The question considered here is the pressure at which LiInO2 (P4/mmm) attains a mean nearest-neighbour distance of 2.000 Å, with a tolerance of 0.005 Å. Calculations with rev-vdW-DF2, carried out in Quantum ESPRESSO 7.5, are used to answer it. Calculations are available only at 0, 5, 10, 15 and 20 GPa.

Starting at 0 GPa, the calculation gives 2.013 Å. Pressure usually brings the atoms closer together, as is known. As the value so far is too high, the search continues with 10 GPa, which produces 1.971 Å. A straight line through the two most recent results suggests the target near 3.1 GPa. The closest available setting is at 5 GPa, and there the value is 1.990 Å. The target of 2.000 Å lies between the results for 0 GPa and 5 GPa, which are neighbouring settings, but neither result is within the tolerance. The closer of the two is 5 GPa, with 1.990 Å. Linear interpolation between the two results reaches the target at about 2.8 GPa.